Which of 10 crystals of space group I4/mmm has a mean nearest-neighbour distance of 2.1473 Å, within 0.0300 Å? The mean nearest-neighbour distance is calculated with r2SCAN in the unnamed code for one candidate at a time. The candidates and their known mean atomic mass are listed in the table below.

| candidate | mean atomic mass (u) |
|---|---|
| NaLiLa2Ti4O12 | 34.6 |
| YIr2Si2 | 105.9 |
| W2Mo | 154.5 |
| ZrH2 | 31.1 |
| Ta3NbC4 | 85.5 |
| TiMo2 | 79.9 |
| HfNb2CN2 | 67.4 |
| Sc2InN3 | 41.1 |
| TiTaAl2 | 70.7 |
| CdPb2H6 | 59.2 |

Earlier results for crystals of space group I4/mmm show that those with a higher mean atomic mass mostly have a larger mean nearest-neighbour distance. This guides the choice of candidates.

The search starts with YIr2Si2, whose mean nearest-neighbour distance comes out as 2.5393 Å.

This result is too high, so the next candidate has a lower mean atomic mass: HfNb2CN2, with 67.4 u. It gives 2.1991 Å.

A straight line through the last two results places the target at a mean atomic mass of about 61.5 u. Of the remaining candidates, CdPb2H6 comes closest with 59.2 u, and it gives 2.1075 Å.

No untried candidate has a mean atomic mass between 59.2 u and 67.4 u, which is the range that the guiding rule and the results so far indicate for the wanted crystal. The search therefore stops at this point. Its closest result was the value of 2.1075 Å for CdPb2H6.